Which of the crystals of four elements has the wanted elastic constant C33

Which of 10 crystals of four elements has an elastic constant C33 of 61 GPa, within 10 GPa? The elastic constant C33 is calculated for one candidate at a time with PET-MAD-S 1.6 in UPET.

Earlier calculations give the volume per atom for each candidate. They are listed below.

```
candidate            volume per atom (Å³)
Ti3TaAl2N2 (P3m1)                   13.32
BeAg2GeS4 (I-42m)                   19.76
Sc2AgSiN4 (P-6m2)                   12.45
MgZn2SeS2 (P3m1)                    21.66
MgCd4Te3Se2 (I-4m2)                 31.96
ZrHfNb2N4 (P-6m2)                   11.19
Y2Sc5GaN8 (P4/mmm)                  12.04
AlGa4InAs6 (P3m1)                   23.78
K2Sn2CS (P3m1)                      25.37
MgZn2CdS4 (P3m1)                    21.75
```

Among crystals of four elements, those with a larger volume per atom mostly have a lower elastic constant C33. Earlier results show this. The search uses it.

The first candidate is MgCd4Te3Se2. Its elastic constant C33 comes out at 50 GPa. The result lies below the target. Next is K2Sn2CS, with a smaller volume per atom of 25.37 Å³. It gives 62 GPa. This crystal is the one sought. No further candidates need checking.